Using PET-OMAD-S in UPET, we looked for the pressure at which the minimum optical phonon frequency of Si3Ge (R3m) equals 78.73 cm⁻¹ to within 0.40 cm⁻¹. Only the settings 0, 1, 2, 3 and 4 GPa are available for runs, so the search is limited to these.

At 1 GPa, the first calculation yields 82.19 cm⁻¹. Since the value is too high and one point alone gives no direction, we try 2 GPa next, which yields 79.97 cm⁻¹.

Fitting a straight line through the two most recent results gives about 2.6 GPa, and the nearest setting, 3 GPa, yields 77.77 cm⁻¹. The search ends without a setting that meets the tolerance. The target of 78.73 cm⁻¹ lies between the results for the neighbouring settings 2 GPa and 3 GPa, but neither comes close enough. The nearer of the two is 3 GPa, with 77.77 cm⁻¹, and a straight line between the two results reaches the target at about 2.6 GPa.